## Volume per atom of Mn3FeSi4 (R3) as a function of strain along [0001] under uniaxial stress

Using MACE 0.3.16 with MACE-MPA-0, runs for Mn3FeSi4 (R3) at different values of strain along [0001] under uniaxial stress are made until the volume per atom comes within 0.010 Å³ of 11.683 Å³. Available settings for the runs: -1, 0, +1 and +2 %, and no others.

Starting point -1 % yields 11.494 Å³. With the value too low and the fact that stretching a crystal usually gives it more volume, +1 % is the next setting to run. It yields 11.623 Å³. Fitting a straight line to the last pair of runs points to about +1.9 %. At +2 %, the nearest setting on offer, the result is 11.689 Å³. This meets the tolerance. Search finished.